At which biaxial strain in the (001) plane does the mean nearest-neighbour distance of Al8CuRuMo2 (Pmm2) reach 2.571 Å, within 0.002 Å? We answer this with calculations using PET-OMAD-S in UPET. Runs are available at -2, -1, 0, +1 and +2 % and at no other settings.

To begin, we try +2 %. The result is 2.581 Å.

A value that is too high can be corrected with some basic physics: stretching a crystal usually moves its atoms apart. So we move to +1 %. This gives 2.570 Å.

This lies within the tolerance, so we are done.

If we interpolate between our runs, the setting that gives exactly 2.571 Å is about +1.09 %.